Finding a suitable formation energy among crystals that contain calcium

Here the question is which of 15 crystals that contain calcium reaches a formation energy of -3.35 eV/atom, within 0.10 eV/atom. The candidates are calculated with MACE-MPA-0 in MACE 0.3.16, one at a time. Earlier calculations already give the volume per atom of each candidate, as listed in the table below.

| candidate | structure | volume per atom (Å³) |
|---|---|---|
| CaZrO3 | I4/mcm | 13.685 |
| SrCaTi2O6 | R3 | 12.969 |
| CaHfAl2O6 | Imm2 | 10.221 |
| CaAg4Bi2 | R-3m | 23.783 |
| CaMgPt3O8 | R3m | 12.818 |
| Ca2GaSbO6 | P4/mmm | 12.352 |
| CaHf2PbO6 | I-42m | 13.653 |
| Ca2AuN | Heusler | 20.023 |
| CaZnPt3O8 | R3m | 12.857 |
| Ca3ZrAs2C | P-6m2 | 25.538 |
| CaFe2AsP | I4mm | 15.367 |
| BaCaSn2O6 | Fm-3m | 14.071 |
| CaCu2GeTe4 | Aem2 | 29.558 |
| CaOsSe3 | I4/mcm | 22.168 |
| Ca2IrO4 | Cmce | 12.906 |

Earlier results for crystals that contain calcium show that those with a larger volume per atom mostly have a higher formation energy, and this guides the choice of candidates.

1. We begin with CaMgPt3O8. Its formation energy comes out as -1.42 eV/atom.
2. This is too high, so a crystal with a smaller volume per atom comes next: CaHfAl2O6, with 10.221 Å³. It gives -3.25 eV/atom.

This crystal therefore meets the target, and the search stops after two runs.